Target bulk modulus within crystals that contain lead

Among 15 crystals that contain lead, one with a bulk modulus of 118.01 GPa is sought. The tolerance is 4.00 GPa. Calculations run one by one with MACE 0.3.16 and MACE-MPA-0.

The formation energy of every candidate is known from earlier calculations. It is listed below.

```
candidate             formation energy (eV/atom)
Li2PbO2 (C2/c)                             −1.53
TiSnPb2O6 (P4mm)                           −2.00
ZnPb3Se2S2 (Cm)                            −0.49
TaPbAsO6 (P312)                            −2.04
La2AgAu4Pb (R-3m)                          −0.63
Cs4CaPb3Br12 (Im-3m)                       −1.62
HfTiPb2O6 (Amm2)                           −2.60
CdPb2Se2S (Immm)                           −0.53
PbGeO3 (R32)                               −1.34
SrAg4PbO4 (C2)                             −0.95
MoPb2 (P6_422)                              0.75
Ba2GePbO6 (P4/mmm)                         −2.01
Si2Ge3Pb (C222)                             0.17
ZrHfSnPb3O9 (P3m1)                         −2.29
YPbPSe (P4/mmm)                            −0.96
```

Among crystals that contain lead, a higher formation energy mostly goes with a lower bulk modulus. This rule comes from earlier results. It is used to pick the next candidate. The search starts with TiSnPb2O6. The result is 75.84 GPa. This is below the target. The next candidate should have a lower formation energy. The choice is HfTiPb2O6 (−2.60 eV/atom), which gives 114.08 GPa. With this result the search is complete after two runs. This crystal is the answer.